Using HSE06+D3(BJ) in VASP 6.6.1, we went through 12 crystals of space group Pm one candidate at a time, looking for one with a band gap of 1.638 eV, within 0.060 eV. Before the calculations reported here, each structure was relaxed with PBE+D3(BJ). For guidance we list the known mean atomic mass of each candidate:

```
candidate,mean atomic mass (u)
Sb4Se3S3,82.0
AlGa3In4Se4S4,71.2
GaInSeS,73.9
In4Se3S,91.0
Bi2SbAsTe3Se3,123.4
Al3GaIn4Se4S4,65.9
GaInSe2,85.6
Bi4Sb3AsTe6Se6,125.8
AlInSeS,63.2
Ga3InSe4,80.0
In4Te2SeS,103.2
GaIn3Se4,91.3
```

For crystals of space group Pm, earlier results indicate that the band gap is mostly smaller where the mean atomic mass is higher. We rely on this when choosing candidates.

1. Calculating Al3GaIn4Se4S4 first, we find a band gap of 1.864 eV.
2. To bring the result down, we pick a crystal with a higher mean atomic mass, namely AlGa3In4Se4S4 (71.2 u), and obtain 1.619 eV.

The result falls within the tolerance, so this is the crystal the search was after.